Sought: the share of La replaced by Y that brings the Poisson's ratio of La (fcc) to 0.2414, within 0.0100. Each run uses PET-OMAD-S in UPET. Runs are restricted to 0, 25, 50, 75 and 100 %, and the search is confined to these settings.

Starting at 50 %, the result is 0.3408. Too high, but the direction is not yet clear from a single run. A second run at 0 % gives 0.4716. Wrong direction. Going to the other side, at 75 %, the result is 0.3047.

The result moved the right way, though not far enough. At 100 %, the next run gives 0.2384. That result is within the tolerance, and the search stops after four runs. Exactly 0.2414 would fall near 98.9 %, interpolated from the runs.